Matching a wanted electronic permittivity among crystals of three elements

The question is which of 10 crystals of three elements has an electronic permittivity of 9.5, within 0.3. The electronic permittivity is calculated with PBEsol in VASP, for one candidate at a time.

Earlier calculations give the minimum direct gap for every candidate. They are listed below.

```
candidate  structure  minimum direct gap (eV)
B6Sb5As           Cm                      1.0
CaCO3           R-3c                      5.1
Na2ZnSe2        Ibam                      1.8
YInN2       I4_1/amd                      1.4
Mg3PbSe4       P-43m                      1.8
AlInO3           R3c                      2.4
BeSO4            I-4                      7.2
Li2ZrO3         C2/c                      3.9
GeTeO4          Cmmm                      1.6
K2AgCl3        P-3m1                      2.7
```

Earlier work on crystals of three elements gives a rule. A larger minimum direct gap mostly means a lower electronic permittivity. The search follows this rule.

1. The search begins with Li2ZrO3, which gives 4.2.
2. This is too low. So the next candidate should have a smaller minimum direct gap. It is B6Sb5As, with a minimum direct gap of 1.0 eV. It gives 11.2.
3. A linear estimate from the last two results places the target near a minimum direct gap of 1.7 eV. The closest remaining candidate is GeTeO4 (1.6 eV). It gives 7.7.
4. A straight line through the last two results puts the target at a minimum direct gap of about 1.3 eV. Of the candidates left, YInN2 comes nearest, at 1.4 eV. It gives 9.4.

That matches the target. No further crystal needs to be checked.